# Crystals that contain gallium: selection by band gap

Candidates: 15 crystals that contain gallium. Target band gap 4.531 eV ± 0.040 eV. One calculation per candidate, G0W0@PBE, VASP 6.6.1. Before the runs, all structures had been relaxed with PBEsol.

Known mean atomic mass for all candidates:

<table>
<tr><th>candidate</th><th>mean atomic mass (u)</th></tr>
<tr><td>AlGa3P4 (Pmm2)</td><td>45.0</td></tr>
<tr><td>LiGaTe2 (P-4m2)</td><td>83.0</td></tr>
<tr><td>Al2GaInAs3P (Pm)</td><td>61.8</td></tr>
<tr><td>AlGa3Sb4 (Cm)</td><td>90.4</td></tr>
<tr><td>Al2GaInP4 (R3m)</td><td>45.3</td></tr>
<tr><td>GaN (NiAs type)</td><td>41.9</td></tr>
<tr><td>ScGaInN3 (Imm2)</td><td>45.3</td></tr>
<tr><td>Al2GaInSe6 (P1)</td><td>71.2</td></tr>
<tr><td>Al2GaN3 (I-4m2)</td><td>27.6</td></tr>
<tr><td>AlGa2In3P6 (P31m)</td><td>58.1</td></tr>
<tr><td>ScGaCu2O4 (P-3m1)</td><td>38.2</td></tr>
<tr><td>Al2GaInP4 (P3m1)</td><td>45.3</td></tr>
<tr><td>Al2GaInAs3P (Amm2)</td><td>61.8</td></tr>
<tr><td>Ga2BP3 (P3m1)</td><td>40.5</td></tr>
<tr><td>YAlGaInN4 (Cm)</td><td>44.6</td></tr>
</table>

Previous results for crystals that contain gallium: higher mean atomic mass, mostly smaller band gap. Used to order the candidates.

Start with AlGa2In3P6: 1.745 eV. To bring the result up, Al2GaN3 is calculated next, with a lower mean atomic mass of 27.6 u. It gives 4.533 eV. This crystal fits. No further candidates checked.